# Finding a target density of states near the Fermi level among crystals that contain tantalum

Target: density of states near the Fermi level equal to 1.36 states/eV per atom within 0.02 states/eV per atom, among 12 crystals that contain tantalum. Method PBE, code GPAW, one candidate per run.

The mean atomic mass of each candidate is already known:

```
candidate,structure,mean atomic mass (u)
TaMo7,P2/m,107
TiTaNb2Si4,Pmm2,66
Ta2SiGe4Pb,P-42m,111
Ta4WC5,I4/m,97
TaAlAgRu,F-43m,104
TaNbCN,Pmm2,75
Hf3TaNbMn,R3m,144
TaInS2,P6_3/mmc,90
TiTaGe4,F222,87
LaCeTa2Se2,P4mm,133
TiTa3Si4,Pm-3m,88
TaW2MoN4,P3m1,88
```

For crystals that contain tantalum, previous results show a trend: higher mean atomic mass, mostly higher density of states near the Fermi level. The choice of candidates follows it.

The first run, for TiTaNb2Si4, gives 0.46 states/eV per atom. The result is too low. LaCeTa2Se2, whose mean atomic mass is 133 u and so higher, gives 1.35 states/eV per atom. That is close enough to 1.36 states/eV per atom to be within the tolerance, so this crystal is the one sought.